Which of 12 crystals that contain nitrogen has a mean nearest-neighbour distance of 2.1046 Å, within 0.0200 Å? To find out, the mean nearest-neighbour distance is calculated with LDA in SIESTA 5.4.2, one candidate at a time.

For every candidate, the mean atomic mass is known in advance and given in the following table.

```
candidate             mean atomic mass (u)
Nb2MoCN2 (P-6m2)                      53.6
Al4Sb3N (P-4m2)                       60.9
LiHgN (half-Heusler)                  73.8
AlB6SbN6 (Fmm2)                       21.3
GaBPN (P3m1)                          31.4
Ga4AsPN2 (P3m1)                       51.6
W4N3 (I4/mmm)                        111.1
TiWCN (P3m1)                          64.4
MgZrN2 (R-3m)                         35.9
Al3AsPN (P3m1)                        33.5
TiMo3N2 (Imm2)                        60.6
Zr3Si3N8 (R-3m)                       33.6
```

Past results for crystals that contain nitrogen suggest that a higher mean atomic mass mostly comes with a larger mean nearest-neighbour distance. The search leans on that tendency when picking candidates. The search starts with Nb2MoCN2, which gives 2.1789 Å. That is too high, so the next candidate should have a lower mean atomic mass: Ga4AsPN2, with 51.6 u. It gives 2.0954 Å. That falls inside the tolerance, so this is the crystal the search set out to find.